A search among crystals with the zinc-blende structure for a given minimum direct gap

The search covers 14 crystals with the zinc-blende structure. The goal is a minimum direct gap of 4.6 eV, within 0.2 eV. Each candidate is calculated in turn with WC in Elk 10.4.9. The crystal structures used here were relaxed beforehand with PBEsol.

The candidates and their known mean atomic mass are as follows:

| candidate | mean atomic mass (u) |
|---|---|
| SiC | 20.0 |
| BSb | 66.3 |
| ScN | 29.5 |
| TiGe | 60.2 |
| AlN | 20.5 |
| CdS | 72.2 |
| GaN | 41.9 |
| BP | 20.9 |
| AlAs | 51.0 |
| GaP | 50.3 |
| InP | 72.9 |
| ZnO | 40.7 |
| BN | 12.4 |
| ZnS | 48.7 |

Among crystals with the zinc-blende structure, those with a higher mean atomic mass mostly have a smaller minimum direct gap. Earlier results show this. The search uses it.

The first calculation, for AlAs, gives 1.9 eV.

The value is too low. So the next pick is ScN, whose mean atomic mass is lower, at 29.5 u. It gives 2.4 eV.

The result lies below the target. Next is BN, with a lower mean atomic mass of 12.4 u. It gives 8.8 eV.

A straight line through the last two results reaches the target at a mean atomic mass near 23.6 u. The closest candidate still left is BP (20.9 u), which gives 3.4 eV.

By a straight line through the last two results, the target lies near a mean atomic mass of 19.0 u. SiC comes closest among the rest (20.0 u) and gives 4.5 eV.

This crystal is the one sought. No further candidates need checking.